The aim is to find, among 11 crystals of three elements, one with a band gap of 2.45 eV within 0.10 eV. Candidates are calculated one by one using HSE06 in VASP 6.6.1. The geometries used here were obtained from an earlier relaxation with PBE.

The table below gives the known mean atomic mass of every candidate.

```
candidate          mean atomic mass (u)
Ti3GeO8 (Cmmm)                    28.69
Li3CuF6 (R-3)                     19.84
Sr2FeH6 (Fm-3m)                   26.35
YTaO4 (I-4m2)                     55.64
Al2GaAs3 (Cmc2_1)                 58.08
TaAsO4 (Cmcm)                     53.31
ZrHfN2 (P4/mmm)                   74.43
Zn2SO (P-4m2)                     44.70
TiSnO3 (R-3)                      42.91
SnPbSe2 (R-3m)                   120.96
SrZrO3 (Pnma)                     45.37
```

Earlier results for crystals of three elements show that those with a higher mean atomic mass mostly have a smaller band gap, and this guides the choice of the next candidate.

We begin with Ti3GeO8, which gives 3.02 eV. The result lies above the target. We therefore move to a higher mean atomic mass and try Zn2SO (44.70 u), which gives 1.76 eV. A linear estimate from the last two results suggests a mean atomic mass of roughly 35.93 u. The nearest remaining candidate is TiSnO3, at 42.91 u, which yields 2.50 eV. That matches the target within the tolerance, and the search stops.